We search for the pressure that brings the lattice parameter a of AlCo (CsCl type) to 2.806 Å. The tolerance is 0.003 Å. All runs use PBEsol in Quantum ESPRESSO 7.5. Calculations can be done for 0, 3, 6, 9 and 12 GPa and for no other setting.

First run: at 0 GPa, the value is 2.822 Å. The current value is too high. The next setting follows from physics, because pressure usually shortens the lattice parameters. We choose 6 GPa. It yields 2.795 Å. Drawing a straight line through the last two results gives about 3.6 GPa. The nearest setting we can use is 3 GPa. There the value is 2.808 Å. The result lies within the tolerance. No further runs are needed.